Calculations with r2SCAN in VASP determine the pressure at which the change in volume per atom of In2SbAs (P-6m2) comes to −2.94 %, within 0.20 %. Runs can be performed at 1, 2, 3 and 4 GPa and at no other setting.

Starting at 4 GPa gives −5.56 %. Since the first run, at an extreme setting, came out too low, only the settings on one side remain. Setting 2 GPa follows and gives −3.05 %. The result is within the tolerance, so the search stops here, after two runs.